Goal: find which of 12 crystals that contain selenium comes to a mean nearest-neighbour distance of 1.34 Å, within 0.01 Å. I ran SevenNet-l3i5+D3(BJ) in SevenNet, one candidate after another.

I had the mean atomic mass for every candidate beforehand. Here it is:

\begin{tabular}{lrr}
\hline
candidate & structure & mean atomic mass (u) \\
\hline
SeCO & R3m & 35.66 \\
In8Te3Se3S2 & Pm & 100.15 \\
GaIn5Se4S2 & Cm & 85.32 \\
In4TeSeS2 & Cm & 91.25 \\
Cd3Sn3Se5S & P3m1 & 93.36 \\
MgCd3Se2S2 & Cm & 72.95 \\
Gd2SeO2 & P-3m1 & 85.09 \\
Sb2Se3 & C2/m & 96.09 \\
Cd3Hg4Se3S4 & R3m & 107.48 \\
Zr3HfSe8 & P-4m2 & 90.33 \\
HfSe2 & Pca2\_1 & 112.14 \\
GaInSe2 & P6\_3mc & 85.62 \\
\hline
\end{tabular}

For crystals that contain selenium, earlier results point to a pattern: a higher mean atomic mass usually comes with a larger mean nearest-neighbour distance. That is what I went by here. For GaIn5Se4S2, the first one I calculated, the mean nearest-neighbour distance is 2.56 Å. Above the target, so I went to a lower mean atomic mass. SeCO (35.66 u) gives 1.35 Å. This is the crystal I was looking for, so the search ends here.